# Searching crystals of space group Pmm2 for a target band gap

Among 10 crystals of space group Pmm2, I want one whose band gap is 1.697 eV, within 0.070 eV. I run PBE in CP2K, one candidate after another. Structural relaxation was done separately, with PBEsol.

Each candidate with its known mean atomic mass:

```json
[
  {"candidate": "Mg3ZnO4", "mean atomic mass (u)": 25},
  {"candidate": "Ta5Nb", "mean atomic mass (u)": 166},
  {"candidate": "Al2Cd3Pt3", "mean atomic mass (u)": 122},
  {"candidate": "Ni6CuAu5", "mean atomic mass (u)": 117},
  {"candidate": "GaAlP2", "mean atomic mass (u)": 40},
  {"candidate": "Ga2Cd3Pt3", "mean atomic mass (u)": 133},
  {"candidate": "ZrSiGe2O6", "mean atomic mass (u)": 36},
  {"candidate": "In2Cd3Pt3", "mean atomic mass (u)": 144},
  {"candidate": "Ba2TaBiO6", "mean atomic mass (u)": 76},
  {"candidate": "Zr2GeSnO8", "mean atomic mass (u)": 42}
]
```

Previous results for crystals of space group Pmm2 link mean atomic mass and band gap. Those with a higher mean atomic mass mostly have a smaller band gap, and I choose on that basis.

First candidate: Zr2GeSnO8. Result: 0.981 eV.

Too low a result was obtained, and the next candidate, ZrSiGe2O6, was picked for its lower mean atomic mass of 36 u. Its result is 1.726 eV.

This crystal meets the target. Done after two runs.